Find the share of Zn replaced by Mg at which Zn2Ag (P6_3/mmc) has a density of 7.6 g/cm³, within 0.2 g/cm³. The runs use r2SCAN in the unnamed code. We may compute the crystal at 0, 25, 50, 75 and 100 % and at no other setting.

Run 1, at 100 %, gives 4.3 g/cm³. Too low already at the end setting: this leaves only the settings on one side. Trying 50 % next gives 6.1 g/cm³. Drawing a straight line through the last two points puts the target near 8 %. We run the nearest setting, 0 %, and get 8.8 g/cm³. The last two runs, joined by a straight line, meet the target at about 22 %. At 25 %, the nearest setting, the result is 7.5 g/cm³. Close enough to 7.6 g/cm³, within the tolerance. Done.

All runs described above appear in the table below, in the sequence in which they were carried out.

```
share replaced (%)  density (g/cm³)
100                             4.3
50                              6.1
0                               8.8
25                              7.5
```